We look for the pressure that brings the mean nearest-neighbour distance of Si4SnC5 (P3m1) to 1.8980 Å. A deviation of 0.0008 Å is allowed. The method is r2SCAN, in the unnamed plane-wave code. Runs are possible only at 0, 1.5, 3 and 6 GPa.

Start at 1.5 GPa. The result is 1.8939 Å. At this point the value is too low. The next setting follows from a known fact: pressure usually brings the atoms closer together. So we take 0 GPa. This gives 1.8981 Å. That is close enough. The search took two runs. To hit 1.8980 Å exactly, interpolation suggests a setting of about 0.04 GPa.